Screening of crystals that contain yttrium for a target band gap

A band gap of 0.7 eV, within 0.1 eV, is sought among 12 crystals that contain yttrium. For this purpose, the candidates are calculated individually with SIESTA at the PBEsol level. The mean nearest-neighbour distance of each candidate, known from earlier calculations, is listed in the following table.

| candidate | mean nearest-neighbour distance (Å) |
|---|---|
| Y2ScInN4 (P2/m) | 2.33 |
| YAuS2 (R-3m) | 2.40 |
| Y2InN3 (P-3m1) | 2.39 |
| Y2AlGa2N5 (R-3m) | 2.21 |
| YScAlGaN4 (P2/m) | 2.09 |
| Y2Ni3SbCl (R3m) | 2.47 |
| YHF2 (P4/mmm) | 2.14 |
| Y2PBr3 (P4/mmm) | 2.76 |
| YInN2 (P3m1) | 2.20 |
| YVO4 (I4_1/a) | 1.83 |
| Sr2Y2P2C (P-6m2) | 2.73 |
| YMgNO (P4/mmm) | 2.26 |

The choice of the next candidate was guided by earlier results for crystals that contain yttrium, according to which the band gap mostly falls as the mean nearest-neighbour distance rises.

The search is started with YMgNO, which gives 1.0 eV.

This result is too high, so a crystal with a larger mean nearest-neighbour distance is taken next: Y2ScInN4, with a mean nearest-neighbour distance of 2.33 Å. It gives 0.7 eV.

This is within the tolerance of the target, 0.7 eV, and this crystal is therefore identified as the one sought. The search ended after two runs.